Which of these 13 point defects in crystals that contain oxygen reaches a change in volume per atom of 0.524 % within 0.100 %? Running them in turn with PBE in Quantum ESPRESSO. Earlier calculations give the distance to the site's neighbours of each candidate. They are listed below.

```
candidate  crystal structure                                                              defect  mean distance to neighbours (Å)
Sr2TiRuO6             P4/mmm                                                             8.33% N                            1.777
Ta2NbVO10                 Pm                                                               10% N                            2.020
LiAlO2              P4_12_12                                                             6.25% N                            1.987
AlInCu2O4              P-3m1                                          Zn-doped, cell of 32 atoms                            2.166
ScAlGa2O6                 R3                                          Mg-doped, cell of 40 atoms                            2.111
ZnCdO2                  P3m1                                          Al-doped, cell of 32 atoms                            1.843
Nb3S2O2                   Pm                                                               25% P                            2.464
LiTaO3                   R3c                                          Nb-doped, cell of 40 atoms                            2.011
Sr3Ti2O7              I4/mmm                                                             14.3% N                            2.020
ZrHfO4                 P-4m2                                                               25% Y                            2.276
NaLiTa2O6                 R3                                          Pb-doped, cell of 40 atoms                            2.601
Mg3ZnO4               P4/mmm  N-doped, +1.6% biaxial strain in the (001) plane, cell of 32 atoms                            2.123
Zr2HfSiO8               Cmmm                                           V-doped, cell of 48 atoms                            2.000
```

Earlier results on point defects in crystals that contain oxygen: distance to the site's neighbours and change in volume per atom mostly rise together. A larger distance to the site's neighbours usually means a larger change in volume per atom. This guides which candidate to try. Pb-doped NaLiTa2O6 first. Result: 2.982 %. Over target, so smaller distance to the site's neighbours next. Candidate Zn-doped AlInCu2O4, distance to the site's neighbours 2.166 Å. Result: 2.203 %. The value is too high. With a smaller distance to the site's neighbours of 1.843 Å, Al-doped ZnCdO2 is next and gives −0.468 %. Linear estimate: distance to the site's neighbours near 1.963 Å. Nearest remaining candidate is LiAlO2 with 6.25% N, at 1.987 Å. Got 1.153 %. Search stopped. The results so far and the search rule say the wanted crystal should have a distance to the site's neighbours between 1.843 Å and 1.987 Å. No untried candidate falls in that range. Closest result: LiAlO2 with 6.25% N, with 1.153 %.